### Share of Te replaced by Se required for a target volume per atom in TaVTe8 (P422)

At which share of Te replaced by Se does the volume per atom of TaVTe8 (P422) come to 26.7 Å³, within 0.2 Å³? Calculations with PBE in VASP answer this. Only the settings 0, 37.5, 50, 87.5 and 100 % can be used for the calculations.

Starting at 100 %, the calculation gives 22.5 Å³. The starting setting sat at the edge of what is available, and the value it produced is too low. That leaves only settings on one side. Running 87.5 % next gives 23.4 Å³. Drawing a straight line through the last two results gives about 42 % for the target. The closest setting that can be run is 37.5 %. It gives 27.1 Å³. With the target between the results at 37.5 % and 87.5 %, the run at 50 % comes next and gives 26.1 Å³. Between 37.5 % and 50 %, two adjacent settings, the result passes through 26.7 Å³, yet neither setting lands within the tolerance. The closest result is 27.1 Å³, from 37.5 %. A linear estimate places 26.7 Å³ at roughly 43 %.